Among 12 crystals of 5 elements, I looked for one with a formation energy of −0.5741 eV/atom, within 0.1000 eV/atom. I calculated the formation energy with vdW-DF-cx in SIESTA, one candidate at a time. From earlier calculations I already have the volume per atom of every candidate. They are listed here:

```
candidate            volume per atom (Å³)
Cs2Y2Hg2SeS5 (Amm2)                28.200
Mg2Zn2SiSnO8 (Imm2)                10.789
ZrHfTiSiO8 (Pmm2)                  17.625
In4B2Sb2AsP3 (Cm)                  21.754
Li4SiPCN3 (Amm2)                   16.936
ZrZn4Si2GeN8 (P1)                  11.480
Ba2SrCdFe2O6 (C2/m)                15.183
Rb2KCr2AgO8 (P-3m1)                16.655
BaSrHfTiO6 (Pmmm)                  13.245
Rb2Ti2Au2PN3 (Fmm2)                23.596
AlGa2InSb3As (Cm)                  29.468
Nb2W2TeSeS6 (Pm)                   19.717
```

I chose candidates using a trend from earlier results for crystals of 5 elements. Within this group, a larger volume per atom is mostly accompanied by a higher formation energy.

I calculated Rb2KCr2AgO8 first. The result was −1.9901 eV/atom.

Since the result was too low, the next candidate needed a larger volume per atom. I chose Rb2Ti2Au2PN3, with 23.596 Å³, and got −0.5699 eV/atom.

Since this result is within the tolerance, I stopped here. This is the crystal the search was for.